I wanted to find the share of Sc replaced by Ga at which ScAlN2 (R-3m) has a lattice parameter a of 3.06 Å, give or take 0.01 Å, and used PET-OMat-S in UPET 0.3.1 to get there. For this I'm restricted to runs at 0, 33.3, 66.7 and 100 %.

At 66.7 % the first calculation gives 2.98 Å.

This is below the target, but one run isn't enough to know where to go, so the second run was at 100 %, giving 2.95 Å.

The change moved away from the target, so the next run was at 33.3 %, in the other direction, which gives 3.01 Å.

The change was in the right direction, just too small, so the next run was at 0 %, which gives 3.06 Å.

That is within the tolerance, so I stopped there.

Here are all the runs I just described, in the order I made them:

| share replaced (%) | a (Å) |
|---|---|
| 66.7 | 2.98 |
| 100 | 2.95 |
| 33.3 | 3.01 |
| 0 | 3.06 |